Which strain along [110] under uniaxial stress gives LaC2 (I4/mmm) a density of 5.440 g/cm³, within 0.007 g/cm³? Runs with PBEsol in CP2K settle it. Only -1, 0, +1 and +2 % are available as settings for the runs.

We start at -1 % and obtain 5.455 g/cm³. The value so far is too high. Since stretching a crystal usually lowers its density, the next setting is +1 %, which gives 5.381 g/cm³. The results at -1 % and +1 % lie on either side of the target. The intermediate setting 0 % gives 5.418 g/cm³. The target 5.440 g/cm³ is bracketed by the neighbouring settings -1 % and 0 %, but neither result is close enough, so the search stops without a hit. -1 % is closest at 5.455 g/cm³. Interpolating linearly yields about -0.6 %.